**Search of crystals that contain arsenic for a set value of minimum direct gap**

This section records a search among 16 crystals that contain arsenic for one with a minimum direct gap of 1.042 eV, with a tolerance of 0.060 eV. Candidates are calculated one after another with PBE using PySCF 2.15.1. The geometries were taken from an earlier relaxation with PBEsol. For every candidate, the mean atomic mass is known in advance:

\begin{tabular}{lr}
\hline
candidate & mean atomic mass (u) \\
\hline
Al3InAs4 (Cm) & 61.93 \\
Al8SbAs7 (Pmm2) & 53.88 \\
BAs (zinc blende) & 42.87 \\
PbAsO3 (Fm-3m) & 66.02 \\
Al3In2As5 (I-4m2) & 68.52 \\
SnAsO3 (Fm-3m) & 48.33 \\
Al3SbAsP (P3m1) & 51.43 \\
Al5AsP4 (I-4) & 33.37 \\
GaAlAs2 (P3m1) & 61.64 \\
Ga4As3P (Pmm2) & 66.83 \\
Al6As5P (P3m1) & 47.29 \\
Al6SbAs2P3 (C2) & 43.87 \\
Ga2AsP (P3m1) & 61.34 \\
Al4As3P (Pmm2) & 45.46 \\
AlIn4AsP4 (R3m) & 68.51 \\
AlInAs2 (R3m) & 72.91 \\
\hline
\end{tabular}

For crystals that contain arsenic, previous results indicate that the mean atomic mass and the minimum direct gap tend to move in opposite directions, a higher mean atomic mass mostly accompanying a smaller minimum direct gap. The next candidate is chosen with this in mind.

Beginning with Al6As5P, the result is 2.013 eV.

The value is too high. A crystal with a higher mean atomic mass is taken next, Al3InAs4 (61.93 u), and gives 1.265 eV.

The last two results, taken on a straight line, point to a mean atomic mass of about 66.29 u. Of those still untried, PbAsO3 (66.02 u) lies closest, and it gives 1.053 eV.

This is the crystal sought, as its value is close enough to 1.042 eV.